Which of 9 films that contain cobalt has a density of states near the Fermi level of 1.18 states/eV per atom, within 0.02 states/eV per atom? The density of states near the Fermi level is calculated for one candidate at a time. The calculations use PBEsol in GPAW.

The table below shows the mean nearest-neighbour distance for each candidate. These values come from earlier calculations.

| candidate | crystal structure | film | mean nearest-neighbour distance (Å) |
|---|---|---|---|
| Sc3CoC4(010) | Immm | 6.4 Å | 1.8008 |
| CoWSi(100) | Pnma | 12.0 Å | 2.3335 |
| Co2Ni2Cu(001) | – | 12 Å, Co at the surface | 2.4051 |
| Co2MoB4(001) | Immm | 6.2 Å | 1.9276 |
| Co2Ru3(111) | – | 11 Å, Co at the surface | 2.5420 |
| ZrCo2Si2(100) | I4/mmm | 9.3 Å | 2.3347 |
| MnCo2Si(110) | Heusler | 7.9 Å | 2.3569 |
| Co3Cu2(001) | – | 9 Å, Cu at the surface | 2.4509 |
| Co2NiGe(110) | Heusler | 7.9 Å | 2.3990 |

Earlier results for films that contain cobalt show a trend. Those with a larger mean nearest-neighbour distance mostly have a higher density of states near the Fermi level. This guides the choice.

1. The first candidate is Co2Ni2Cu(001). Its density of states near the Fermi level comes out at 1.12 states/eV per atom.
2. The value falls short. So the search moves to a larger mean nearest-neighbour distance. Next is Co3Cu2(001), with 2.4509 Å. It yields 1.01 states/eV per atom.
3. Against the rule of thumb, Co3Cu2(001) moved the result away from the target. The mean nearest-neighbour distance is not the only factor. The search continues. With the result too low, I selected Co2Ru3(111), which has a larger mean nearest-neighbour distance of 2.5420 Å. It yielded 1.18 states/eV per atom.

The value lies within the tolerance. The crystal we wanted has been found.